## Screening crystals that contain tin by minimum direct gap

This search looks for a minimum direct gap of 2.84 eV, within 0.05 eV, among 9 crystals that contain tin. Each candidate is calculated in turn with r2SCAN+rVV10 in VASP. The geometries come from an earlier relaxation with r2SCAN. Each candidate is listed with its known mean atomic mass.

| candidate | structure | mean atomic mass (u) |
|---|---|---|
| BaSr2Sn3O9 | P4/mmm | 54.2 |
| GeSnO4 | P321 | 42.6 |
| ZnAg2SnS4 | I-4 | 66.0 |
| CaSn2PbO6 | Fm-3m | 58.1 |
| Zr3SnPb2O9 | P4/mmm | 63.4 |
| WSnO5 | I4mm | 54.6 |
| Rb2SnCl6 | Fm-3m | 55.8 |
| Si2GeSnO8 | Immm | 31.3 |
| MgGe2SnN4 | Cm | 43.0 |

Among crystals that contain tin, those with a higher mean atomic mass mostly have a smaller minimum direct gap, according to earlier results. The search uses this trend.

We start with Si2GeSnO8, which gives 3.33 eV. The result is too high. We therefore pick a crystal with a higher mean atomic mass: GeSnO4, at 42.6 u. It gives 2.88 eV. The target, 2.84 eV, is thus met by this crystal. In total the search took two runs.